Target: density of BaSrHf2O6 (P4/mmm) equal to 8.143 g/cm³ within 0.020 g/cm³, varying biaxial strain in the (001) plane. Method PET-OMAD-S, code UPET. Only -2, -1, 0, +1 and +2 % can be run, and nothing in between.

I began at 0 % and got 8.025 g/cm³.
Current result: too low. Stretching a crystal usually lowers its density, so the correction points one way, and -2 % is the next run. It gives 8.276 g/cm³.
From a linear estimate the target lies at about -0.9 %, so next is -1 %, the closest available. It gives 8.149 g/cm³.
This meets the target within the tolerance. Total: three runs.